Finding a crystal with a chosen substitution energy among selenium-doped crystals

The question here is which of 14 selenium-doped crystals has a substitution energy of 5.930 eV, within 0.200 eV. The substitution energy is calculated one candidate at a time with HSE06 in the unnamed plane-wave code.

The following table lists the change in volume per atom of each candidate, taken from earlier calculations.

<table>
<tr><th>candidate</th><th>crystal structure</th><th>defect</th><th>change in volume (%)</th></tr>
<tr><td>ScVO4</td><td>I4_1/amd</td><td>Se-doped, cell of 36 atoms</td><td>4.7</td></tr>
<tr><td>TiAl2O5</td><td>Cmcm</td><td>Se-doped, cell of 48 atoms</td><td>5.4</td></tr>
<tr><td>MgMoO4</td><td>C2/m</td><td>Se-doped, cell of 48 atoms</td><td>5.5</td></tr>
<tr><td>La2CuO4</td><td>I4/mmm</td><td>Se-doped, cell of 35 atoms</td><td>4.4</td></tr>
<tr><td>YGaO3</td><td>Pnma</td><td>Se-doped, cell of 40 atoms</td><td>4.6</td></tr>
<tr><td>Cu2GeS3</td><td>Imm2</td><td>Se-doped, cell of 30 atoms</td><td>1.1</td></tr>
<tr><td>NbTe2</td><td>C2/m</td><td>Se-doped, cell of 27 atoms</td><td>-0.6</td></tr>
<tr><td>Nb4O5</td><td>P4_2/nmc</td><td>Se-doped, cell of 36 atoms</td><td>3.5</td></tr>
<tr><td>Ag2HgGeTe3S</td><td>Cm</td><td>Se-doped, cell of 32 atoms</td><td>0.5</td></tr>
<tr><td>MgAl2O4</td><td>Cmcm</td><td>Se-doped, cell of 70 atoms</td><td>3.4</td></tr>
<tr><td>Ti2InN</td><td>P6_3/mmc</td><td>Se-doped, cell of 32 atoms</td><td>4.9</td></tr>
<tr><td>BeCd3S4</td><td>P-43m</td><td>Se-doped, cell of 32 atoms</td><td>0.9</td></tr>
<tr><td>GaIn4SbP4</td><td>R3m</td><td>Se-doped, cell of 30 atoms</td><td>1.9</td></tr>
<tr><td>CaV2O6</td><td>C2/m</td><td>Se-doped, cell of 54 atoms</td><td>0.4</td></tr>
</table>

For selenium-doped crystals, previous results indicate that the substitution energy is mostly higher where the change in volume per atom is larger. This trend is used to choose candidates. Starting with Se-doped La2CuO4, we obtain a substitution energy of 5.651 eV. To bring the value up, we go to a larger change in volume per atom. The candidate Se-doped YGaO3, at 4.6 %, gives 5.952 eV. This crystal is the one sought, and the search ends with two runs in total.